Aim of this series: the strain along [100] under uniaxial stress giving TaCoIrRu (Pmmm) a transverse strain of 0.6 % within 0.1 %, found from runs with LDA in VASP. Runs were possible only at -1.6, -0.8, +0.8 and +1.6 %.

Run 1 was made at −0.8 % and gave 0.3 %. Result too low. Because a crystal that is stretched in one direction usually shrinks across it, the search moved to −1.6 %, which returned 0.6 %. That met the target within the tolerance. The search was closed after two runs.